# Picking a crystal by its minimum optical phonon frequency among crystals of space group R3m that contain arsenic

The goal: among 11 crystals of space group R3m that contain arsenic, find a minimum optical phonon frequency of 104 cm⁻¹. Within 3 cm⁻¹ is fine. The minimum optical phonon frequency comes from PET-OMAD-S, run in UPET, candidate by candidate. The table below shows the bulk modulus for each candidate. We have these from earlier calculations.

```
candidate,bulk modulus (GPa)
In5As2P2N,65.1
In5As4P,55.3
Ga2In5SbAs6,52.1
Ga2In3AsP4,66.4
B2SbAs,113.3
Al3Ga2AsN4,142.3
Ga4BAs5,73.3
Al3GaSb2As2,55.5
Ga5In2As7,59.6
In5As3N2,69.8
B5As2PN2,183.5
```

Earlier results on crystals of space group R3m that contain arsenic tell us something. Bulk moduli and minimum optical phonon frequencies mostly rise together there. A higher bulk modulus points to a higher minimum optical phonon frequency. That guides the search.

First candidate: Al3Ga2AsN4. Result: 67 cm⁻¹.

That's below the target. We go for a higher bulk modulus: B5As2PN2, with 183.5 GPa. Result: 102 cm⁻¹.

That matches 104 cm⁻¹. This is the one. It took two runs.